Aim: find the biaxial strain in the (100) plane at which HfFe2Si2 (Pbcm) has a maximum atomic spin moment of 1.13 μB, within 0.01 μB. Calculations with PBE in GPAW. Only the following settings are open for runs: -4.5, -3, -1.5 and 0 %.

Starting at 0 %, the result is 1.19 μB. The starting setting was the end of the available range, and its value was too high. The search can move in one direction only. Next: -1.5 %, giving 1.13 μB. The target was 1.13 μB, and this result is within tolerance. Done.